Our task is to find, among 11 crystals that contain palladium, a crystal with a net spin moment per atom of 0.6 μB, within 0.1 μB. Each candidate gets its own r2SCAN calculation in GPAW. The structures we start from come out of an earlier relaxation with PBEsol, not with the method used here.

We know the density of states near the Fermi level of every candidate from earlier calculations. The table shows them.

| candidate | DOS within 0.2 eV of the Fermi level (states/eV per atom) |
|---|---|
| Fe2Pd (Immm) | 0.72 |
| MnFe2Pd3 (Pmmm) | 0.53 |
| FePd (P4/mmm) | 0.57 |
| CoPd (R-3m) | 0.99 |
| Ni2Pd (P-3m1) | 1.16 |
| Ni2Pd (I4/mmm) | 1.19 |
| FeCo2Pd (P4/mmm) | 0.74 |
| VPd3 (Cu3Au type) | 0.81 |
| Co3Pd (P-6m2) | 0.78 |
| Fe5Co2PdPt2 (P4/mmm) | 0.57 |
| CoPd (WC type) | 0.87 |

For crystals that contain palladium, earlier results tell us something useful: when the density of states near the Fermi level is higher, the net spin moment per atom is mostly smaller. So we let the density of states near the Fermi level steer the search.

We try Fe2Pd first and find 2.1 μB. That lands too high. We choose Ni2Pd (I4/mmm), which has a higher density of states near the Fermi level of 1.19 states/eV per atom, and get 0.6 μB. So this is the crystal we are looking for, and we stop after two runs.